Using VASP with PBEsol, we change the share of Ti replaced by Hf for TiH2 (I4/mmm) until its lattice parameter a lies within 0.010 Å of 3.459 Å. Calculations are limited to the settings 0, 25, 50, 75 and 100 %.

We start at 25 % and obtain 3.244 Å. The value falls short of the target. To find the direction, a second run is made at 50 %. It gives 3.319 Å. A linear estimate based on the last two runs gives about 97 %. The closest setting available is 100 %, with 3.462 Å. That meets the target 3.459 Å within the tolerance. Search complete after three runs.